## Screening films with (100) faces for a target ionisation energy

Which of 9 films with (100) faces has an ionisation energy of 5.4 eV, to within 0.2 eV? To answer this, candidates are calculated one after another with HSE06@PBE, using GPAW 26.7.0. Before the present calculations, PBE had been used to relax the crystal structures.

Earlier calculations provide the band gap for every candidate, as set out in the following table.

| candidate | crystal structure | film | band gap (eV) |
|---|---|---|---|
| Nb2O5(100) | C2/m | 12.9 Å | 3.50 |
| SiGe(100) | Pmna | 4.0 Å, H-capped | 2.71 |
| SiGeO4(100) | Cmmm | 12.3 Å | 4.45 |
| Si2Sn(100) | I-4m2 | 4.1 Å, H-capped | 2.05 |
| KAlF4(100) | I-4m2 | 14.6 Å | 8.36 |
| CO2(100) | P4_12_12 | 4.1 Å | 6.93 |
| MgF2(100) | rutile | 4.7 Å | 8.57 |
| CsClO3(100) | Pmn2_1 | 9.8 Å | 6.50 |
| NbGaO4(100) | Cmmm | 6.5 Å | 3.74 |

Within films with (100) faces, earlier results suggest that the ionisation energy is mostly higher where the band gap is larger. The candidates are chosen with this in mind. The first candidate is KAlF4(100), whose ionisation energy comes out as 10.8 eV. Since the value exceeds the target, the next candidate was chosen with a smaller band gap. This is SiGe(100), at 2.71 eV, and the result was 5.4 eV. This crystal meets the requirement, and the search is accordingly closed.